This section reports on a search for the pressure at which NaSbF6 (Fm-3m) attains a minimum direct gap of 8.831 eV, with a tolerance of 0.020 eV. All runs use PBE0@PBE in GPAW. Before the present calculations, r2SCAN had been used to relax the crystal structures. The runs are restricted to 0, 1.5, 3 and 6 GPa, and no other settings are available.

The initial run was made at 0 GPa and produced 8.507 eV.

The starting setting was the most extreme one available. Its value fell short of the target. Settings on the far side do not exist, so the search moved the other way. With 1.5 GPa, the value is 8.583 eV.

On a straight-line estimate through the last two results, the target lies at about 6.4 GPa. The next run was therefore made at 6 GPa, the nearest possible setting, and gave 8.824 eV.

This lies within the tolerance of the target, and the search is concluded after three runs.